# Choosing the pressure that gives BaF2 (fluorite) a wanted elastic constant C11

For BaF2 (fluorite), where does the elastic constant C11 hit 144 GPa, to within 2 GPa, as we vary the pressure? We find out with PBEsol in VASP 6.6.1. Keep in mind, though, that runs are possible at 0, 4, 8 and 12 GPa and nowhere in between.

We start at 0 GPa, which gives 97 GPa.

An extreme setting was tried first, and its value is too low. The search therefore moves to the remaining side, starting with 8 GPa, which yields 130 GPa.

A straight line through the last two runs reaches the target at about 11.4 GPa. The nearest setting we can use is 12 GPa, and it gives 144 GPa.

That result is within the tolerance, and the search ends.